Our aim is to find the strain along [100] under uniaxial stress at which W2MoSi6 (C222) has a density of 8.59 g/cm³, within 0.01 g/cm³. To this end we carry out a series of PBEsol calculations in GPAW. The only settings at which we can run the calculation are 0, +1.5, +3 and +4.5 %.

The search opens with a run at 0 %, which gives 8.75 g/cm³.

We know that stretching a crystal usually lowers its density. With the current value too high, this points us toward +1.5 %, and the run there gives 8.67 g/cm³.

A straight line through the last two runs reaches the target at about +3.0 %. The nearest available setting is +3 %, which gives 8.59 g/cm³.

The result therefore lies close enough to the target of 8.59 g/cm³, and we stop after three runs.